**Matching a target volume per atom within a set of crystals that contain copper**

Here the aim was a volume per atom of 17.37 Å³, within 0.40 Å³, among 9 crystals that contain copper. Each candidate was calculated in turn at the PBEsol level in VASP.

Known values of the mean atomic mass for all candidates are given in the following table.

| candidate | mean atomic mass (u) |
|---|---|
| CuScO2 (R3m) | 35 |
| Zn3CuO4 (Cm) | 40 |
| SrCu2Ge2 (I4/mmm) | 72 |
| GaCuTe2 (P4/mmm) | 97 |
| CuSiSbS (R3m) | 61 |
| LiCuO4 (Amm2) | 22 |
| CuRhSbAs (P3m1) | 91 |
| ZnCo3NiCu3 (P-6m2) | 61 |
| Ni2Cu3Ag (Pm) | 69 |

Earlier results for crystals that contain copper show that those with a higher mean atomic mass mostly have a larger volume per atom, and this trend guided the choice of candidates.

1. For Ni2Cu3Ag, the first candidate, the calculated volume per atom is 11.90 Å³.
2. Being too low, the value calls for a higher mean atomic mass. For GaCuTe2, with 97 u, the result is 21.93 Å³.
3. Following the linear estimate of about 84 u for the mean atomic mass, the next candidate was CuRhSbAs (91 u), which yields 17.45 Å³.

This crystal is therefore the one sought, and the search ended after three runs.